The Fermi velocity was to come to 3.9 ×10⁵ m/s, within 0.2 ×10⁵ m/s, for one of 15 crystals of two elements. The candidates were calculated singly with LDA in Quantum ESPRESSO. The crystal structures had been relaxed with PBE+D3(BJ) beforehand. The table below lists the known mean atomic mass of each candidate.

| candidate | mean atomic mass (u) |
|---|---|
| ScSe (zinc blende) | 62.0 |
| YCl (R-3m) | 62.2 |
| TiTe2 (CdI2 type) | 101.0 |
| PtSe2 (CdI2 type) | 117.7 |
| MnS (P4/nmm) | 43.5 |
| PtTe (R-3m) | 161.3 |
| VTe2 (CdI2 type) | 102.0 |
| FeSe2 (CdI2 type) | 71.3 |
| FeS (P4/nmm) | 44.0 |
| TaSe2 (R-3m) | 113.0 |
| WS3 (ReO3 type) | 70.0 |
| CuSe (P4/nmm) | 71.3 |
| InSe (rock salt) | 96.9 |
| NiS (P4/nmm) | 45.4 |
| PdTe2 (CdI2 type) | 120.5 |

The choice was guided by earlier results for crystals of two elements, in which a higher mean atomic mass mostly went with a higher Fermi velocity.

1. FeS came first and gave a Fermi velocity of 3.1 ×10⁵ m/s.
2. The value was below the target. A higher mean atomic mass was needed, and ScSe, at 62.0 u, gave 4.0 ×10⁵ m/s.

That result was within the tolerance, and the search among the crystals ended with this one.